Which of 12 crystals of space group P3m1 had a minimum optical phonon frequency of 110.35 cm⁻¹, within 4.00 cm⁻¹? To find out, we calculated the minimum optical phonon frequency of one candidate at a time, using PBEsol in VASP.

The bulk modulus of each candidate was already known from earlier calculations. We listed these values in the table below.

```
candidate,bulk modulus (GPa)
AlB3AsP3,125
AlCoCu,149
AlGaIn4As6,59
Zn2Cd4Se3S3,59
TaMoN2,261
In3NiAg,86
HfMoSi,157
CuAgBrCl,43
CaGeBH,80
AlIn2SbP2,59
Si4SnC5,198
Zn3Te2S,56
```

Among crystals of space group P3m1, a higher bulk modulus had mostly gone together with a higher minimum optical phonon frequency in earlier results. This pattern helped us decide which candidate to try.

Our first calculation was for Zn2Cd4Se3S3, which gave 24.02 cm⁻¹. The result was below the target. We therefore picked HfMoSi, with a higher bulk modulus of 157 GPa, and got 127.85 cm⁻¹. A straight line through the last two results gave about 140 GPa for the bulk modulus we needed. The closest candidate still available was AlCoCu, at 149 GPa, and it gave 112.31 cm⁻¹. That was close enough, and we had found the crystal we were after.